To find which of 14 crystals of space group Imm2 that contain phosphorus reaches a bulk modulus of 87.6 GPa (within 5.0 GPa), I ran PET-OMat-S in UPET 0.3.1 on one candidate after another. Earlier calculations give the formation energy of each candidate, listed in the table below.

| candidate | formation energy (eV/atom) |
|---|---|
| GaIn4As2P3 | -0.24 |
| Al5As4P | -0.51 |
| Ga2InAs2P | -0.31 |
| TaCrP2 | -0.58 |
| AlGa2As2P | -0.41 |
| GaIn2Sb2P | -0.13 |
| Ga3Sb2P | -0.20 |
| Nb3AsP2 | -0.87 |
| In3Sb2P | -0.13 |
| Ta4Nb4PC7 | -0.21 |
| GaInBP3 | -0.08 |
| Al3Sb2P | -0.27 |
| In3SbAsP | -0.16 |
| Ga5P4N | -0.34 |

I chose the next candidate using a trend from earlier results: for crystals of space group Imm2 that contain phosphorus, a higher formation energy mostly means a lower bulk modulus.

I started with GaIn2Sb2P, which gives 44.7 GPa.

To bring the value up, Al3Sb2P is chosen for its lower formation energy (-0.27 eV/atom). Result: 57.4 GPa.

A linear estimate from the last two results gives a formation energy of roughly -0.60 eV/atom, so I went with TaCrP2 (-0.58 eV/atom), the closest left, and got 158.5 GPa.

The straight line through the last two points hits the target around a formation energy of -0.36 eV/atom. Ga5P4N is closest among the rest, with -0.34 eV/atom, and gives 83.0 GPa.

This is the one, and the search ends here.